Step by step: reaching a chosen strain normal to the plane in MgCuSb (half-Heusler) by changing the biaxial strain in the (001) plane

Our question is simple to state: what biaxial strain in the (001) plane brings the strain normal to the plane of MgCuSb (half-Heusler) to −0.659 %, to within 0.100 %? Calculations with PBE in GPAW will tell us. Runs are available at -1.5, -0.75, +0.75 and +1.5 % and at no other settings.

A first calculation at −1.5 % yields 1.448 %.

Our current value is too high. Because a crystal that is stretched in a plane usually gets thinner across it, the next run uses −0.75 %, and the result is 0.711 %.

A linear estimate from the last two runs points to about +0.64 %. The nearest setting available is +0.75 %, and there the result is −0.686 %.

This is within the tolerance of the target, so the search ends here after three runs.